The task is to find, among 12 crystals that contain sulfur, a crystal with a maximum zone-centre phonon frequency without LO shift of 356.73 cm⁻¹, within 7.00 cm⁻¹. The maximum zone-centre phonon frequency without LO shift is computed for one candidate after another, using optB88-vdW in CP2K 2026.2.

For each candidate, the volume per atom is known from earlier work. We list them here.

| candidate | volume per atom (Å³) |
|---|---|
| HfPtSe2S2 (Pm) | 22.125 |
| GaInS2 (P-6m2) | 24.728 |
| HfSn3SeS7 (Pm) | 23.873 |
| Pt2TeSe2S (P3m1) | 22.409 |
| HfSnS4 (P2/m) | 23.088 |
| HfS2 (Pa-3) | 20.393 |
| AlCu2BS4 (I-4) | 16.611 |
| ZrHfSe3S (P3m1) | 24.795 |
| GaInAu2S4 (I-4) | 23.452 |
| HfTeS (P3m1) | 26.563 |
| CdSnS2 (P4/mmm) | 23.463 |
| SnPbTeS (P4/mmm) | 31.523 |

We can use a trend found in earlier results for crystals that contain sulfur. In these crystals, the maximum zone-centre phonon frequency without LO shift is mostly lower where the volume per atom is larger. That guides our choice.

A first calculation for HfTeS yields a maximum zone-centre phonon frequency without LO shift of 271.56 cm⁻¹.

Too low. Next comes HfSn3SeS7, with a smaller volume per atom of 23.873 Å³. It yields 330.31 cm⁻¹.

From the last two points, a straight line predicts a volume per atom of roughly 22.663 Å³. The nearest remaining crystal is Pt2TeSe2S, with 22.409 Å³. It yields 296.38 cm⁻¹.

This is unexpected. The result for Pt2TeSe2S is further from the target, although its volume per atom pointed the other way. Other factors besides the volume per atom must matter. We carry on. We are below the target. We therefore move to a smaller volume per atom. The candidate HfS2 has 20.393 Å³ and gives 352.08 cm⁻¹.

The result agrees with the target 356.73 cm⁻¹ within the tolerance. The search ends with this crystal after four runs.